Our question: at what biaxial strain in the (010) plane does the mean nearest-neighbour distance of ZnCd2C3N6 (C2/m) reach 1.498 Å, within 0.001 Å? We answer it with r2SCAN+D3(BJ)-ATM calculations in the unnamed plane-wave code. We can only run the calculation at a fixed set of settings. These are -1, 0, +1 and +2 %.

Run one, at 0 %, gives 1.495 Å. We are too low at the moment. Recall that stretching a crystal usually moves its atoms apart. This points us to +2 %, which gives 1.498 Å. This is close enough to the target of 1.498 Å. We stop here.